Among 9 films with (10-10) faces, which one reaches a surface energy of 0.568 J/m², within 0.050 J/m²? We calculate the surface energy with r2SCAN in VASP 6.6.1, candidate by candidate.

The mean nearest-neighbour distance of every candidate is known from earlier calculations. Here they are.

```
candidate          crystal structure    film  mean nearest-neighbour distance (Å)
CaAs(10-10)                    P-62m  18.0 Å                               2.7852
Cs2MgCdBr6(10-10)              P-3m1   6.6 Å                               2.8842
AlP(10-10)                  wurtzite   6.7 Å                               2.2939
CdTe(10-10)                 wurtzite  15.9 Å                               2.8026
Cd3TeSe2(10-10)               P6_3mc   7.6 Å                               2.6380
CsCaBr3(10-10)              P6_3/mmc  20.0 Å                               3.0686
NiSe(10-10)                NiAs type  12.6 Å                               2.4522
ScAl2GaO6(10-10)               P-3m1   8.2 Å                               1.8573
Pd6Si2Ge(10-10)                P-62m   5.7 Å                               2.3909
```

We know something from earlier results. In films with (10-10) faces, the surface energy is mostly lower when the mean nearest-neighbour distance is larger. The search uses this.

1. We start with AlP(10-10). The result is 0.902 J/m².
2. The result is too high. NiSe(10-10) has a larger mean nearest-neighbour distance, namely 2.4522 Å. It comes out at 0.534 J/m².

This is the crystal we wanted. No further candidates are needed.